**Search over strain along [111] under uniaxial stress for a target volume per atom of MgO (rock salt)**

The question addressed is at which strain along [111] under uniaxial stress the volume per atom of MgO (rock salt) reaches 9.189 Å³, within 0.005 Å³. This is answered by LDA calculations in SIESTA. For this question, results can be obtained at 0, +0.5, +1 and +1.5 % only.

A first run was made at +1 %, giving 9.226 Å³.

Because stretching a crystal usually gives it more volume, a value that is too high indicates on which side the next setting should lie. The run is therefore made with +0.5 %. It gives 9.192 Å³.

This agrees with the target of 9.189 Å³ within the tolerance. The search is therefore completed, after two runs.